This memo describes a search for the strain along [100] under uniaxial stress at which SiGe2Sn (Pmm2) has a mean nearest-neighbour distance of 2.4782 Å, with a tolerance of 0.0007 Å. The calculations use r2SCAN in VASP 6.6.1. Only the following settings can be evaluated: -2.4, -1.6, -0.8 and 0 %.

A first calculation at 0 % yields 2.4916 Å.
At this stage the result is too high. It is known that stretching a crystal usually moves its atoms apart. The search therefore moves to −0.8 %, where the value is 2.4867 Å.
The linear estimate based on the last two runs is approximately −2.19 %. The closest setting that can be used is −2.4 %, and it yields 2.4785 Å.
This is within the tolerance of the target, and the search ends.